## Search among crystals that contain gallium by formation energy

Among 14 crystals that contain gallium, a crystal with a formation energy of -0.1912 eV/atom within 0.0300 eV/atom is sought. The formation energy is calculated for one candidate at a time, with PBEsol in the unnamed plane-wave code.

The table below lists the mean nearest-neighbour distance of each candidate, taken from earlier calculations.

```
candidate     structure  mean nearest-neighbour distance (Å)
GaCu2BSe4           I-4                                2.198
GaIn3Sb4             Cm                                2.736
GaAlAs2          Pmn2_1                                2.451
Al2GaInSb4         Pmm2                                2.673
GaAuPdSn           P3m1                                2.650
Al5Ga2Sb2As5        R3m                                2.486
LiGaSnS4            I-4                                2.322
ZnGa2SiO6        P4/mmm                                1.916
GaAlN2             C2/m                                2.057
Ga3Pt             Pm-3n                                2.568
TiGa3            P4/mmm                                2.770
YAl2Ga3N6          P3m1                                1.948
Ga2Ni             P-3m1                                2.453
Al2GaInN4            P1                                1.931
```

A trend is known from earlier results for crystals that contain gallium: a larger mean nearest-neighbour distance mostly goes with a higher formation energy. It is applied here to guide the choice.

1. The formation energy of Al2GaInN4, taken first, comes out as -0.8316 eV/atom.
2. A larger mean nearest-neighbour distance is sought because the last value is too low. The candidate Al5Ga2Sb2As5 (2.486 Å) is taken and gives -0.3170 eV/atom.
3. A linear estimate from the last two results places the target at a mean nearest-neighbour distance near 2.622 Å. The closest remaining candidate is GaAuPdSn, at 2.650 Å, which yields -0.3523 eV/atom.
4. A step away from the target is seen for GaAuPdSn, against the rule of thumb. The mean nearest-neighbour distance is thus not all that matters. The search is resumed. As the last value lies below the target, TiGa3, with a larger mean nearest-neighbour distance of 2.770 Å, follows. It yields -0.1853 eV/atom.

This crystal is therefore the one sought, and the search ends after four runs.